We searched 16 crystals that contain silicon for one with a minimum direct gap of 5.58 eV (within 0.20 eV). Candidates were calculated one after another with LAK in VASP.

The table below lists the mean nearest-neighbour distance of each candidate, taken from earlier calculations.

| candidate | structure | mean nearest-neighbour distance (Å) |
|---|---|---|
| TiSi2O6 | C2 | 1.64 |
| Si7Sn | Pm | 2.39 |
| Zr2SiGeO8 | Imm2 | 1.86 |
| SiO2 | rutile | 1.76 |
| FeSi | P2_13 | 2.27 |
| Si5Ge | I-4m2 | 2.38 |
| Si5Ge | P-3m1 | 2.38 |
| CuSiAsS | R3m | 2.24 |
| Si2GeN4 | P2_1/m | 1.75 |
| TiPtSi | half-Heusler | 2.56 |
| SiGeSn2O8 | Imm2 | 1.86 |
| Si4Ge3Sn | Pmm2 | 2.46 |
| SiGe2 | I4_1/amd | 2.44 |
| SiO2 | Fd-3m | 1.60 |
| CdMoSiO6 | P312 | 1.87 |
| Si2Ge | P3m1 | 2.39 |

Earlier results for crystals that contain silicon showed that those with a larger mean nearest-neighbour distance mostly have a smaller minimum direct gap. This guided the choice of candidates.

1. We started with FeSi, which gave 0.58 eV.
2. Too low. The next candidate, SiO2 (Fd-3m), had a smaller mean nearest-neighbour distance of 1.60 Å and came out at 5.58 eV.

The result was within the tolerance, and the search ended with this crystal.